At what pressure does the minimum direct gap of Y2InN3 (P-3m1) reach 2.314 eV, within 0.004 eV? To be settled by r2SCAN calculations in the unnamed plane-wave code. Possible settings for the runs: 0, 5, 10 and 15 GPa only.

At 0 GPa the result is 2.361 eV. An end setting was used first and its value is too high. Only one side is left to search, and 10 GPa comes next, with 2.316 eV. This meets the target. Setting 10 GPa, result 2.316 eV, after two runs.